At which pressure does the band gap of AlAs (zinc blende) reach 2.11 eV, within 0.01 eV? Calculations with HSE06@PBE in GPAW answer this. The crystal structures come from an earlier relaxation with PBE. Calculations are available only at 0, 2, 4 and 6 GPa.

A first run at 0 GPa yields 2.14 eV. At the first setting, which lies at one end of those available, the value is too high. It follows that the next candidate is 4 GPa. This run gives 2.07 eV. Through the last two results, a straight line meets the target at about 1.7 GPa, so the next run is at 2 GPa. It gives 2.11 eV. This is within the tolerance, so the search ends after three runs.